### Selection by band gap within crystals that contain copper

Among 13 crystals that contain copper, a crystal is sought whose band gap lies within 0.04 eV of 1.80 eV. The band gap is obtained candidate by candidate from mBJ calculations in VASP 6.6.1. Prior to these calculations, the crystal structures had been relaxed with r2SCAN. The search can draw on the mean atomic mass, which is known for each candidate and listed below.

| candidate | structure | mean atomic mass (u) |
|---|---|---|
| Cu2PbO2 | I4_1/amd | 73.3 |
| AlCuF4 | P-43m | 27.8 |
| TlCuSe2 | I-42d | 106.5 |
| Cu5Cl4F | I4/mmm | 47.9 |
| K2CuSbCl6 | Fm-3m | 47.6 |
| In2CuAsTe2 | I-4m2 | 103.9 |
| GaInCu2O4 | C2/m | 47.0 |
| Cu5Au3O4 | C2 | 81.1 |
| Cu3N | ReO3 type | 51.2 |
| InCuSe2 | P3m1 | 84.1 |
| BaCu2S2 | I4/mmm | 65.7 |
| TlCu2BSe4 | I-4 | 82.3 |
| CuAgS | Cmcm | 67.8 |

Earlier results for crystals that contain copper show that those with a higher mean atomic mass mostly have a smaller band gap, and this guides the choice of candidates.

The search started from In2CuAsTe2, for which the calculated band gap is 0.38 eV. The result lies below the target. Accordingly, GaInCu2O4 was selected, whose mean atomic mass of 47.0 u is lower. Its calculation yielded 0.89 eV. Because the result is too low, a candidate with a lower mean atomic mass followed, namely AlCuF4 with 27.8 u. The calculated value is 1.81 eV. This crystal meets the requirement, and the search is accordingly closed.